**Selecting among crystals of three elements by their transverse speed of sound**

The question addressed here is which of 14 crystals of three elements reaches a transverse speed of sound of 4.6 km/s, allowing a deviation of 0.1 km/s. Candidates were calculated singly with PBEsol in the unnamed plane-wave code. For every candidate, the mean atomic mass is known beforehand and given below.

```
candidate              mean atomic mass (u)
ZnCr2O4 (I4_1/amd)                       33
Al5As2P3 (I-4m2)                         38
ZrNbC2 (Pmmn)                            52
In7Sb6As (R3m)                          115
NbAlO4 (P2_1)                            31
MgZn5Te6 (P-31m)                         93
MgZnSn (half-Heusler)                    69
VGa3O7 (R3m)                             34
PtSnO2 (R-3m)                            86
LuNbO4 (P2_1)                            55
PdW2B2 (Immm)                            99
TiSiS4 (I4_1/amd)                        34
FeCoNi (P3m1)                            58
ScNiSb (half-Heusler)                    75
```

The selection is guided by earlier results for crystals of three elements: in these, a higher mean atomic mass mostly goes with a lower transverse speed of sound.

Starting with PtSnO2, the result is 1.6 km/s. To raise the result, a candidate with a lower mean atomic mass is needed. NbAlO4, at 31 u, gives 4.6 km/s. This is the crystal that was looked for, and the search concludes after two runs.